Selecting by surface energy from a set of films with (110) faces

Calculations with PBEsol in GPAW, one candidate at a time, are used to find which of 10 films with (110) faces has a surface energy of 0.279 J/m², within 0.060 J/m².

For each candidate, the mean nearest-neighbour distance is available from earlier calculations, as listed here.

```
candidate,crystal structure,film,mean nearest-neighbour distance (Å)
MgSe(110),zinc blende,12.6 Å,2.533
Li3Ag(110),Fm-3m,4.5 Å,2.730
NaI(110),rock salt,6.8 Å,3.145
MnInNi2(110),Heusler,6.3 Å,2.499
TiCu2Au(110),P4/mmm,4.5 Å,2.545
AlPd(110),CsCl type,8.6 Å,2.577
CsBr(110),CsCl type,15.0 Å,3.643
KInS2(110),I-42d,10.1 Å,2.581
CoNiSi4(110),I4_1/amd,5.7 Å,2.293
Cs2Ga2Br3Cl3(110),Fmm2,11.3 Å,2.642
```

Among films with (110) faces, a larger mean nearest-neighbour distance mostly goes with a lower surface energy, according to earlier results. This helps us choose the next candidate. For the first candidate, TiCu2Au(110), we obtain a surface energy of 1.469 J/m². The result is above the target. The next candidate should have a larger mean nearest-neighbour distance, so we take NaI(110) (3.145 Å) and obtain 0.242 J/m². This is the crystal we were looking for, so the search ends after two runs.